**Searching crystals of space group P-3m1 for a wanted maximum zone-centre phonon frequency without LO shift**

Out of 9 crystals of space group P-3m1, which one has a maximum zone-centre phonon frequency without LO shift of 398 cm⁻¹ (within 10 cm⁻¹)? To find out, we calculated the maximum zone-centre phonon frequency without LO shift for the candidates one after the other, using PET-OMat-S in UPET.

The table below lists the bulk modulus of each candidate, taken from earlier calculations.

| candidate | bulk modulus (GPa) |
|---|---|
| SrCa2As2 | 36.06 |
| Co3Pd2 | 181.27 |
| HfVN2 | 233.30 |
| Al6Co3Ni2Ag | 145.97 |
| Sc2HfN3 | 214.59 |
| AlAgTe2 | 53.71 |
| CoNi3Si2 | 211.56 |
| TiAl2Pt3 | 175.79 |
| HfNb2CN2 | 232.79 |

Previous results for crystals of space group P-3m1 suggest that the bulk modulus and the maximum zone-centre phonon frequency without LO shift tend to rise together: a higher bulk modulus mostly means a higher maximum zone-centre phonon frequency without LO shift. We let this guide our choice.

1. First we calculated Sc2HfN3: 546 cm⁻¹.
2. This is too high, so next we tried a crystal with a lower bulk modulus: TiAl2Pt3, whose bulk modulus is 175.79 GPa. It gives 314 cm⁻¹.
3. From a straight line through the last two results, the target lies at a bulk modulus of about 189.84 GPa. The nearest candidate left is Co3Pd2, with 181.27 GPa, giving 276 cm⁻¹.
4. This goes against the rule of thumb: Co3Pd2 takes us further from the target. Clearly the bulk modulus does not decide everything, so we continued. With the value below the target, we moved to CoNi3Si2, whose bulk modulus of 211.56 GPa is higher, and found 397 cm⁻¹.

Since this is within the tolerance of the target, we can stop here.